We look for the biaxial strain in the (0001) plane at which GaAlAs2 (P3m1) has a minimum direct gap of 0.614 eV, within 0.020 eV. The runs use PBEsol in PySCF. The calculations are restricted to the settings -2, -1, 0, +1 and +2 %.

Starting at +1 % gives 0.501 eV. Since the value is below the target and one run gives no direction, the next run is at +2 %. The result is 0.391 eV. A straight line through the last two runs reaches the target at about 0.0 %. The nearest available setting is 0 %, which gives 0.605 eV. The deviation from the target 0.614 eV is within the tolerance. The search ends here.